Target density for Zn2GeSnO6 (R3): a scan over biaxial strain in the (10-10) plane

The target is a density of 6.73 g/cm³ for Zn2GeSnO6 (R3), with a tolerance of 0.01 g/cm³. The setting varied is the biaxial strain in the (10-10) plane. Each run uses rigid-ion Morse in LAMMPS 22 Jul 2025. Runs were possible only at the settings -0.8, 0, +0.8 and +1.6 %.

At 0 %, the calculation yields 6.80 g/cm³. The value obtained so far is too high. Since stretching a crystal usually lowers its density, the search moves to +0.8 %. This run gives 6.73 g/cm³. The result is within the tolerance. No further runs are needed.